### Volume per atom of NbN (NiAs type) as a function of pressure

This section finds the pressure giving NbN (NiAs type) a volume per atom of 10.311 Å³, within 0.020 Å³, using PBEsol calculations in the unnamed plane-wave code. Calculations are available only at 0, 4, 8 and 12 GPa.

At 0 GPa, the first calculation yields 10.437 Å³. Value so far: too high. Physically, pressure lowers the volume per atom. The search therefore moves to 4 GPa, with the result 10.318 Å³. This is within the tolerance, and the search ends.